### Finding a crystal with a given density among crystals of space group P3m1

To find which of 12 crystals of space group P3m1 reaches a density of 7.65 g/cm³ within 0.20 g/cm³, candidates are calculated in turn with MACE-MPA-0 in MACE 0.3.16.

The mean atomic mass of each candidate is known beforehand and appears in the table below.

| candidate | mean atomic mass (u) |
|---|---|
| AlInSbAs | 84.62 |
| HfWMo2N4 | 76.28 |
| Al3In3As2N4 | 52.61 |
| GaB2N3 | 22.23 |
| CoNi2Cu3 | 61.16 |
| TiIn2Ag | 96.34 |
| Mg6TeSeS4 | 40.05 |
| MgZn2HgS4 | 60.49 |
| Pd3Pt2Ge2Sn3 | 121.08 |
| Mg2ZnTe2S | 66.88 |
| Mg2ZnO3 | 27.00 |
| LaTiO3 | 46.95 |

Previous work on crystals of space group P3m1 indicates that a higher mean atomic mass usually accompanies a higher density. This relation helps decide which candidate to try next.

The search starts with AlInSbAs. Its calculated density is 4.74 g/cm³. To raise the value toward the target, we move to a higher mean atomic mass with Pd3Pt2Ge2Sn3, whose mean atomic mass is 121.08 u. Its result is 9.67 g/cm³. A straight line through the last two results puts the target at a mean atomic mass of about 106.14 u. Of the candidates left, TiIn2Ag (96.34 u) comes nearest, and it gave 7.59 g/cm³. This crystal is therefore the one that was looked for, and the search ends here.